There are 10 crystals that contain zinc to choose from, and the goal is a minimum direct gap of 2.766 eV within 0.100 eV. Candidates are calculated in turn with HSE06@PBE in GPAW. The crystal structures were relaxed with PBE beforehand, and these calculations use those geometries. Every candidate has a known mean atomic mass, shown in the following table.

```
candidate          mean atomic mass (u)
Zn2CdS3 (Imm2)                     56.6
Zn3SiO5 (P4/nmm)                   33.8
ZnIn4HgO8 (F-43m)                  60.9
Zn3Se2S (Imm2)                     64.4
ZnCdTeSe (P3m1)                    96.1
Mg3Zn2O5 (C2/m)                    28.4
ZnCd3Se2S2 (Cm)                    78.1
Mg5ZnO6 (C2/m)                     23.6
HfZn2SnO6 (R3)                     52.4
Zn4Cd4SeS7 (P3m1)                  63.4
```

In earlier results for crystals that contain zinc, the mean atomic mass and the minimum direct gap mostly move in opposite directions. A higher mean atomic mass therefore points to a smaller minimum direct gap, and that guides the choice. For ZnCdTeSe, the first candidate, the result is 1.381 eV. To bring the value up, the next candidate has a lower mean atomic mass: ZnCd3Se2S2 (78.1 u). The result is 1.578 eV. Too low. The next candidate is Zn2CdS3, whose mean atomic mass is lower at 56.6 u, and it gives 2.563 eV. The straight line through the two most recent results crosses the target at a mean atomic mass of about 52.2 u. HfZn2SnO6, at 52.4 u, is the closest candidate left and gives 4.277 eV. No hit this time. The computed values point to a mean atomic mass between 52.4 u and 56.6 u for the crystal we are after, and no remaining candidate sits in that range. Zn2CdS3 came closest with 2.563 eV.